Among 11 crystals that contain gallium, the aim is to find one with a density of 12.393 g/cm³, within 0.100 g/cm³, by calculating the density with PET-MAD-S 1.6 in UPET 0.3.1 for one candidate after another.

Listed below is the mean atomic mass of every candidate, which is known in advance.

| candidate | structure | mean atomic mass (u) |
|---|---|---|
| Al2GaIn3As3P3 | Cm | 65.49 |
| GaIn7As8 | Pm | 92.05 |
| GaAu | Pnma | 133.35 |
| AlGaIn3As2P3 | Cm | 68.39 |
| Al2GaSb2As | P3m1 | 73.69 |
| GaIn2As2N | I-4m2 | 77.20 |
| BaZnGaPt | R3m | 116.88 |
| SrZn2Ga2 | Imm2 | 71.57 |
| Sr2Al5Ga3 | P2 | 51.93 |
| Sc2GaIn3N6 | Cm | 49.01 |
| GaBAsP | Pmm2 | 46.61 |

Earlier results for crystals that contain gallium show that those with a higher mean atomic mass mostly have a higher density, which guides the choice among these candidates.

To begin with, GaIn7As8 is calculated and yields 5.520 g/cm³.

That is too low, so a crystal with a higher mean atomic mass comes next: GaAu, whose mean atomic mass is 133.35 u. It gives 12.444 g/cm³.

The crystal thus meets the target within the tolerance, and the search ended.